We searched for the biaxial strain in the (10-10) plane that brought the density of Co5Ir5Ru2 (P3m1) to 15.88 g/cm³, within 0.04 g/cm³, using PBEsol calculations performed with the unnamed code. The grid of settings comprised 0, +1, +2 and +3 % only.

A first calculation was made at 0 % and gave 16.02 g/cm³. The value obtained so far was too high. Since stretching a crystal usually lowers its density, the next run used +2 %, which gave 15.59 g/cm³.

A straight line through the last two runs reached the target at about +0.7 %. The nearest available setting was +1 %, which gave 15.81 g/cm³. The search ended without a suitable setting. The results for the neighbouring settings 0 % and +1 % bracketed the target of 15.88 g/cm³, yet both lay outside the tolerance. Of the two, +1 % came closest, giving 15.81 g/cm³, and a straight line between them reached the target at roughly +0.7 %.